Screening crystals of three elements by band gap

This search asks which of 13 crystals of three elements has a band gap of 5.09 eV, within 0.20 eV. We calculate the band gap with RPBE in Quantum ESPRESSO, one candidate at a time. The crystal structures come from an earlier relaxation with LDA. The table below lists the mean atomic mass of each candidate, which is already known.

| candidate | structure | mean atomic mass (u) |
|---|---|---|
| MgTiO3 | R-3 | 24.0 |
| MgSiO3 | Pnma | 20.1 |
| MgSiO3 | Pbcn | 20.1 |
| TiSiGe | C2/c | 49.5 |
| AlNi2Bi | Pmn2_1 | 88.3 |
| Al2SbAs | R3m | 62.7 |
| HfTiN2 | P-6m2 | 63.6 |
| FePd3Pt4 | P-4m2 | 144.4 |
| ScInN2 | C2/m | 46.9 |
| Al2AsP | R3m | 40.0 |
| MgSiO3 | C2/c | 20.1 |
| HfTiO4 | I-4m2 | 48.4 |
| HfTiC2 | P-6m2 | 62.6 |

Among crystals of three elements, a higher mean atomic mass mostly goes with a smaller band gap, according to earlier results. The search uses this to pick candidates. The search begins with Al2AsP, which gives 1.41 eV. Too low, so we choose MgSiO3 (Pbcn), whose mean atomic mass is lower at 20.1 u. Its result is 5.21 eV. This is the crystal the search looks for, so the search stops.